# Search for a target mean nearest-neighbour distance among crystals of space group P4mm

For 11 crystals of space group P4mm, the question is which one reaches a mean nearest-neighbour distance of 2.552 Å within 0.030 Å. One candidate after another is calculated with rev-vdW-DF2, using VASP 6.6.1. The mean atomic mass is already known for every candidate and is listed below.

| candidate | mean atomic mass (u) |
|---|---|
| Cu2ZnSnS4 | 55 |
| Cr2SnPbO6 | 53 |
| Sn4TeSe3 | 105 |
| Ge4SnTe4Se | 100 |
| Mg2CdCuO4 | 36 |
| CaSn2PbI4F4 | 89 |
| ZnGeSn2O4 | 55 |
| CdSn3O4 | 67 |
| ZnGeS2 | 51 |
| GeSnCl2O2 | 49 |
| As4PI | 76 |

For crystals of space group P4mm, earlier results indicate that the mean nearest-neighbour distance is mostly larger where the mean atomic mass is higher. This trend guides the choice.

1. The search starts with Cr2SnPbO6, whose mean nearest-neighbour distance is found to be 1.936 Å.
2. The value is below the target. Moving to a higher mean atomic mass, the search turns to Ge4SnTe4Se (100 u), which gives 2.866 Å.
3. The last two results, on a straight line, point to a mean atomic mass near 84 u. Among the candidates not yet calculated, CaSn2PbI4F4 (89 u) lies nearest and gives 2.759 Å.
4. A linear estimate puts the target at a mean atomic mass of about 68 u. Of the remaining crystals, CdSn3O4 is nearest, at 67 u, and it yields 2.230 Å.
5. According to a linear estimate from the last two results, the target corresponds to a mean atomic mass of about 80 u. The nearest remaining candidate is As4PI, at 76 u, which yields 2.533 Å.

That crystal meets the target of 2.552 Å, and the search stops here.